This page records a search for the biaxial strain in the (001) plane that brings the Fermi velocity of TaVRu2 (P4/mmm) to 4.0 ×10⁵ m/s (tolerance 0.1 ×10⁵ m/s), using LDA in GPAW. I used structures that had already been relaxed with r2SCAN. I have -2.25, -1.5, -0.75 and 0 % to choose from when setting up runs, and nothing in between.

I began with -1.5 % and got 3.8 ×10⁵ m/s. Too low so far. With only one point the direction is unclear, so the second run is at -0.75 %, giving 3.6 ×10⁵ m/s. A straight line through the last two runs reaches the target at about -2.25 %. The nearest setting available is -2.25 %, which gives 4.0 ×10⁵ m/s. This lies within the tolerance, which ends the search after three runs.